Target: an onset of strong absorption of 2.178 eV (tolerance 0.030 eV) for GaInSbAs (P2), adjusted through the share of In replaced by Al. Method: TASK, VASP 6.6.1. Structural relaxation was carried out beforehand with PBEsol. The computed settings are restricted to 0, 33.3, 66.7 and 100 %.

A first run was made at 0 %. It gives 1.969 eV. An end setting was used first and its value is too low. Only one side is left to search, and 66.7 % comes next, with 2.415 eV.

A linear estimate based on the last two runs gives about 31 %. Of the available settings, 33.3 % is closest. It yields 2.196 eV. This is within the tolerance, and the search ends after three runs.